Setting pressure to reach a chosen maximum atomic spin moment in Co7Pd6Pt (P4/mmm)

At which pressure does the maximum atomic spin moment of Co7Pd6Pt (P4/mmm) reach 1.805 μB, within 0.004 μB? This is determined here through vdW-DF2 calculations in SIESTA 5.4.2. All calculations start from geometries previously relaxed with PBEsol. Only the settings 0, 4, 8, 12 and 16 GPa are accessible to the calculations.

Starting at 0 GPa, the value obtained is 1.845 μB. An extreme setting was used for the first run, and the resulting value exceeded the target. The remaining settings all lie on one side of it. Of these, 8 GPa came next and gave 1.804 μB. With 1.804 μB at 8 GPa, the requirement is satisfied. In all, two runs were made.